### A search of crystals of four elements for a given effective hole mass

The target is an effective hole mass of 0.323 mₑ, within 0.050 mₑ, among 11 crystals of four elements. Calculations with PBEsol in VASP 6.6.1 were done for one candidate at a time.

The following table shows the band gap of each candidate, which was obtained in earlier calculations.

\begin{tabular}{lrr}
\hline
candidate & structure & band gap (eV) \\
\hline
Zn6Te3Se2S & Pm & 0.900 \\
Hf2SiPbO8 & Imm2 & 1.030 \\
AlIn3AsP3 & P3m1 & 0.573 \\
Zr2HfSnO8 & I-42m & 3.646 \\
Mg5ZnSeS5 & P2 & 2.871 \\
MgCd4Te3Se2 & I-4m2 & 0.709 \\
CaZnHgS3 & P3m1 & 0.740 \\
ZrTiCo2As2 & P-4m2 & 1.115 \\
Al4GaSb2As3 & I-4m2 & 0.640 \\
Al2Ga2InP5 & R3m & 1.142 \\
Ba2TaBiS6 & Fm-3m & 0.951 \\
\hline
\end{tabular}

Previous results indicate that, for crystals of four elements, those with a larger band gap tend to have a larger effective hole mass as well. I used this to select the candidates.

The search started with Zr2HfSnO8, giving an effective hole mass of 1.492 mₑ.

The value is above the target, so the next candidate has a smaller band gap. This is Al2Ga2InP5 (1.142 eV), which gives 0.304 mₑ.

This lies close enough to the target of 0.323 mₑ, so the search ended with this crystal after two runs.